Calculations with r2SCAN+D3(BJ)-ATM in the unnamed plane-wave code are used to find the biaxial strain in the (010) plane at which the minimum direct gap of TaSbP4O10 (Pc) equals 1.80 eV to within 0.01 eV. Prior to these calculations, all structures had been relaxed with PBE. Only -1.5, -1, -0.5 and 0 % are available as settings for the runs.

At -0.5 %, the first calculation yields 1.89 eV.

Too high. With one point the trend is unknown, so 0 % is tried next, giving 1.92 eV.

The value moved away from the target, so -1 %, on the opposite side, is run next. Result: 1.84 eV.

The last two runs, joined by a straight line, point to roughly -1.50 %. Run at -1.5 %: 1.79 eV.

This agrees with the target within tolerance, which ends the search.